Search among 10 films that contain carbon for an ionisation energy of 5.1 eV, tolerance 0.1 eV. Method: PBE in VASP, one candidate per run.

Earlier runs already give the band gap for all candidates. See the table.

| candidate | crystal structure | film | band gap (eV) |
|---|---|---|---|
| HfSiC2(10-10) | P6_3mc | 8.8 Å | 0.5 |
| In2CS(11-20) | R3m | 3.8 Å | 1.0 |
| NaC(110) | I4_1/acd | 4.8 Å | 3.7 |
| KCaCO3F(11-20) | P-6m2 | 5.2 Å | 3.8 |
| Ge2Sn3C(11-20) | P3m1 | 4.1 Å | 0.4 |
| MgCO3(110) | Pnma | 7.0 Å | 3.8 |
| MgSnTeC(11-20) | R3m | 5.8 Å | 0.3 |
| TiC(110) | zinc blende | 6.7 Å | 0.3 |
| Si2CN4(100) | Aea2 | 13.8 Å | 3.7 |
| In2CO(11-20) | P3m1 | 3.7 Å | 0.3 |

For films that contain carbon, earlier results show a trend: those with a larger band gap mostly have a higher ionisation energy. The search uses this.

Run 1 is MgSnTeC(11-20). The ionisation energy comes out at 4.5 eV. The value falls short. A crystal with a larger band gap should help. HfSiC2(10-10), at 0.5 eV, gives 4.5 eV. The result is below target. We move to a larger band gap and pick In2CS(11-20) (1.0 eV). Result: 5.2 eV. This is the crystal in question, and the search is done.